The task is to find, among 13 crystals of space group C2/m, one with a formation energy of -1.327 eV/atom within 0.100 eV/atom. Each candidate is calculated in turn with WC in SIESTA 5.4.2. Known volumes per atom of the candidates, from earlier calculations, are listed below.

```
candidate,volume per atom (Å³)
Ba2LaSbO6,16.175
MnCuO2,11.294
Sr2MgB2O6,11.274
CoNiAu2Sn4,19.371
LiCuO2,9.274
Co3Bi2P2,17.052
Sr2MgB2S6,20.835
Li5In3O4,14.919
Mg3CdF8,12.180
Sr2MgB2Se6,24.278
Ba4ZrSnO8,16.543
Lu2ScAlO6,11.021
BiSb6,30.034
```

Among crystals of space group C2/m, a larger volume per atom has mostly gone with a higher formation energy in earlier results, so the search uses this as a guide.

For Ba4ZrSnO8, the first candidate, the calculation gives -3.016 eV/atom. That is too low, so a crystal with a larger volume per atom comes next: Sr2MgB2Se6, with a volume per atom of 24.278 Å³. It gives -1.026 eV/atom. Next comes Sr2MgB2S6, whose volume per atom of 20.835 Å³ is nearest to 23.108 Å³, where a straight line through the last two results reaches the target. It gives -1.311 eV/atom. That matches the target of -1.327 eV/atom, and the search stops after three runs.